A crystal with an ionisation energy of 6.35 eV, within 0.09 eV, was searched for among 13 single layers. To this end, the ionisation energy was computed with VASP, using LAK, for one candidate at a time. The atomic positions and cell parameters had been optimized with PBEsol before these calculations were performed.

The band gap of each candidate, as known from earlier calculations, is listed in the following table.

```
candidate  band gap (eV)
Sb2Te3               0.9
SnPHO3               4.4
BiSbCl6              3.4
Sb2Se3               1.2
GeP                  2.3
CuTe2Cl              1.1
GeSnSe2S2            0.9
SiP                  2.5
WMo3S8               2.0
Sb2S3                1.6
BiSbI6               2.7
HfSnN2Cl2            2.2
BiSbBr6              3.0
```

Among single layers, a larger band gap has been found in earlier results to go mostly with a higher ionisation energy, and the selection was guided accordingly.

1. The first candidate was GeP, for which an ionisation energy of 5.99 eV was obtained.
2. As the value was too low, BiSbI6 was taken next because of its larger band gap of 2.7 eV. A value of 6.27 eV was obtained.

This crystal is therefore the one that was sought, and the search was ended.